# Crystals that contain yttrium: screening by formation energy

Which of these 12 crystals that contain yttrium reaches a formation energy of -0.982 eV/atom within 0.100 eV/atom? Running them in turn with SevenNet-l3i5 in SevenNet. Mean nearest-neighbour distance of the candidates, from earlier calculations:

| candidate | structure | mean nearest-neighbour distance (Å) |
|---|---|---|
| YSc2Ga2N5 | I-4m2 | 2.076 |
| Y2TaNbO8 | C222 | 2.031 |
| Y4Zr3HfO14 | R-3m | 2.147 |
| YAlIn2O6 | R3 | 2.027 |
| YNbO4 | P-4m2 | 2.128 |
| YNi4B | P6/mmm | 2.252 |
| Y6SnPb | P4/mmm | 3.404 |
| YFe3 | R-3m | 2.595 |
| YScGaInN4 | R3m | 2.281 |
| YNi2P2 | I4/mmm | 2.413 |
| LaYSc2O6 | P3m1 | 2.189 |
| YGaO3 | R-3c | 2.040 |

We pick using a trend seen before in crystals that contain yttrium. Those with a larger mean nearest-neighbour distance mostly have a higher formation energy. The trend is not assumed beyond crystals that contain yttrium.

First candidate: YAlIn2O6. Formation energy: -2.350 eV/atom. This is below the target, so a crystal with a larger mean nearest-neighbour distance is next: YNi2P2, with 2.413 Å. It gives -1.037 eV/atom. This is the crystal we were looking for. The search ends.